Tuning the mean nearest-neighbour distance of AuPtSn8 (C222) by biaxial strain in the (010) plane

For AuPtSn8 (C222), we need the biaxial strain in the (010) plane at which its mean nearest-neighbour distance comes to 2.8430 Å within 0.0020 Å. We find it with PBE runs in VASP. Runs can only be done at -2.4, -1.2, 0, +1.2 and +2.4 %.

We start at +1.2 % and obtain 2.8534 Å. The value so far is too high. Since stretching a crystal usually moves its atoms apart, the next run uses -1.2 %, which gives 2.8382 Å. Next, a linear estimate: about -0.4 %. The nearest available setting is 0 %, and it gives 2.8428 Å. The target of 2.8430 Å is thus met within the tolerance after three runs.